### Search over biaxial strain in the (001) plane for a target density in NiCu (Pmmn)

At which biaxial strain in the (001) plane does the density of NiCu (Pmmn) come to 9.23 g/cm³, within 0.01 g/cm³? The question was answered with PBEsol calculations carried out in VASP. Runs are available at -0.75, 0, +0.75 and +1.5 % and at no other settings, which means the setting in question can only be one of these.

Starting at -0.75 %, the calculation gives 9.45 g/cm³.
It is known that stretching a crystal usually lowers its density. With the current value too high, this pointed the search toward +0.75 %, and the run there gave 9.31 g/cm³.
From a straight line through the last two runs, the target should be reached at about +1.61 %. The next run is therefore made at +1.5 %, the nearest setting available, and gives 9.23 g/cm³.
This satisfies the tolerance, and the search is complete.

The table below lists every run described above, in the order in which it was carried out.

```json
[
  {"strain (%)": -0.75, "density (g/cm³)": 9.45},
  {"strain (%)": 0.75, "density (g/cm³)": 9.31},
  {"strain (%)": 1.5, "density (g/cm³)": 9.23}
]
```